## Search over share of Rb replaced by Cs for a given volume per atom of Rb3TaO8 (I-42m)

At which share of Rb replaced by Cs does the volume per atom of Rb3TaO8 (I-42m) come to 16.1 Å³, within 0.1 Å³? Calculations with LDA in the unnamed plane-wave code are used to answer this. No runs can be made at settings other than 0, 33.3, 66.7 and 100 %.

Starting at 0 %, the result is 15.3 Å³. Starting from an extreme setting gave a value that is too low. That leaves settings on one side only, and the next run, with 66.7 %, gives 16.6 Å³. The linear estimate from the last two runs is about 41 %. The closest setting that can be run is 33.3 %, and it gives 16.1 Å³. This meets the target within the tolerance. The search ends after three runs.